This search covers 9 crystals with the cubic perovskite structure. The goal is a minimum direct gap of 2.41 eV within 0.20 eV, and candidates are calculated one after another using GLLB-SC in GPAW. Structural relaxation was done separately, with r2SCAN, ahead of the calculations reported here. Each candidate's mean atomic mass is known beforehand and appears in the table below.

| candidate | mean atomic mass (u) |
|---|---|
| KZnF3 | 32 |
| HfPbO3 | 87 |
| CsPbI3 | 144 |
| BaZrS3 | 65 |
| CsCdBr3 | 97 |
| SrSnO3 | 51 |
| BaZrO3 | 55 |
| CsCdF3 | 60 |
| CaSnO3 | 41 |

Among crystals with the cubic perovskite structure, a higher mean atomic mass has mostly gone with a smaller minimum direct gap in earlier results, and this guides which candidate to try next. The calculation for SrSnO3, our first candidate, returns 4.24 eV. That is above the target, so the next candidate should have a higher mean atomic mass: HfPbO3, whose mean atomic mass is 87 u. It gives 4.68 eV. HfPbO3 did not follow the rule of thumb and moved the result away from the target. We continue, keeping in mind that mean atomic mass is not the whole story. Since the value is too high, the next choice is CsCdBr3, whose mean atomic mass of 97 u is higher. It yields 2.35 eV. That result is within the tolerance, so this crystal is the one sought.